We determine the strain along [0001] under uniaxial stress for which the uniaxial stress of CdSnPb2Se4 (R3m) comes to 0.42 GPa, within 0.08 GPa, by a sequence of calculations with SCAN+rVV10 in VASP 6.6.1. At settings other than -1.6, -0.8, +0.8 and +1.6 %, no runs could be done.

The search begins at -0.8 %, where the result is -0.41 GPa. The current result is too low, and more stretching needs more tensile stress. This fixes the side on which the next setting is chosen. At +1.6 % the calculation gives 0.76 GPa. By a linear estimate based on the last two runs, the target lies at about +0.90 %. The next run is therefore at +0.8 %, with the result 0.43 GPa. Since this value satisfies the tolerance, the search terminates after three runs.